Here is the search for a shear modulus of 70.43 GPa, within 4.00 GPa, among 9 crystals that contain nitrogen. Each candidate was calculated in turn with PET-OMAD-S+D3(BJ) in UPET 0.3.1. The table below collects the formation energy of the candidates from earlier calculations.

```
candidate  structure  formation energy (eV/atom)
YInB2N4          R3m                       0.158
Al3GaB2N6         Cm                      -1.149
Sn3N4          I-43d                       0.101
Al5GaP4N2         Cm                      -0.588
AlGa3InN5         Cm                      -0.427
AlGa2N3         P3m1                      -0.969
Y2Al5InN8       R-3m                      -1.240
YInN2       I4_1/amd                      -0.973
Ge5SnN8           Pm                      -0.168
```

For crystals that contain nitrogen, previous results suggest that the formation energy and the shear modulus mostly move in opposite directions. Candidates with a higher formation energy should therefore have a lower shear modulus, and I chose on that basis. I started with Sn3N4, which gave 25.29 GPa. That is too low, so the next candidate needed a lower formation energy: AlGa3InN5, with -0.427 eV/atom. It gave 99.41 GPa. Going by a straight line through the last two results, a formation energy of about -0.221 eV/atom should hit the target. That made Ge5SnN8, with -0.168 eV/atom, the next choice, and it gave 62.14 GPa. The search has come to an end without a match. Going by the results so far and the rule that guided the search, the crystal we want should have a formation energy between -0.427 eV/atom and -0.168 eV/atom, but none of the untried candidates falls in that range. The closest I got was Ge5SnN8, at 62.14 GPa.